# Biaxial strain in the (100) plane required for a target density in Fe6Co5Ni (Cmmm)

Task: find the biaxial strain in the (100) plane at which the density of Fe6Co5Ni (Cmmm) reaches 8.331 g/cm³, within 0.005 g/cm³. Calculations with PET-OMat-S in UPET 0.3.1 answer this. Only the following settings are available for runs: -1, 0, +1 and +2 %.

A first calculation at 0 % yields 8.298 g/cm³.

The value is too low. Since stretching a crystal usually lowers its density, the next run uses -1 %, which gives 8.333 g/cm³.

With this result inside the tolerance, the search ends. It took two runs.

Between the runs, interpolation gives about -0.94 % for exactly 8.331 g/cm³.